Our task concerns Cu (hcp). We look for the biaxial strain in the (11-20) plane at which its volume per atom is 11.662 Å³, within 0.030 Å³. The calculations use ADP and run in LAMMPS 22 Jul 2025. Keep in mind that only a few settings are available. They are -2.4, -1.2, 0, +1.2 and +2.4 %.

Our starting point is 0 %. There the calculation gives 11.776 Å³. The current value is too high. Here the physics helps, since stretching a crystal usually gives it more volume. The next setting is therefore -2.4 %. It gives 11.536 Å³. The last two runs define a straight line. That line hits the target near -1.1 %. We run at -1.2 %, the nearest setting, and obtain 11.643 Å³. This is within the tolerance. So the search stops here.